# LiC (Immm): adjusting biaxial strain in the (001) plane to reach a chosen band gap

At which biaxial strain in the (001) plane does the band gap of LiC (Immm) come to 3.15 eV, within 0.02 eV? We answer this with PBE runs in the unnamed plane-wave code. We can run the calculations only at -2, -1, 0, +1 and +2 %.

We start at 0 % and get 3.31 eV.

The result lies above the target. To find out which way to go, we run at −2 % and get 3.14 eV.

Done after two runs: −2 % yields 3.14 eV, close enough to 3.15 eV.